For ZnCdSnO4 (Pmma), the strain along [001] under uniaxial stress is sought at which the band gap equals 1.19 eV to within 0.01 eV. Each run uses r2SCAN in VASP. The available settings are limited to -3, -2, -1 and 0 %.

The search begins at 0 %, with a result of 1.06 eV.

The value from the first run, at the end of the range, is too low. The search therefore continues on the one remaining side with −2 %, which yields 1.16 eV.

A linear estimate from the last two runs places the target near −2.6 %. The closest setting that can be run is −3 %, and it gives 1.19 eV.

This meets the target of 1.19 eV within the tolerance, and no further runs are needed.